Here is how I looked for the biaxial strain in the (10-10) plane that brings the band gap of InGaZnO4 (R3m) to 1.08 eV, within 0.01 eV. All runs used PBEsol in VASP. The setup allows runs at -1, -0.5, 0, +0.5 and +1 %, but not at any other setting.

First I tried 0 % and got 1.15 eV.

Since the value was too high and a single run gives no direction, I tried +1 % next and got 1.06 eV.

With the target between the values at 0 % and +1 %, the next setting was +0.5 %, which gave 1.11 eV.

Neither of the adjacent settings +0.5 % and +1 % gets within the tolerance, although 1.08 eV lies between what they give. The best of them is +1 %, with 1.06 eV. By linear interpolation the target would be reached at about +0.80 %, which is not one of the available settings.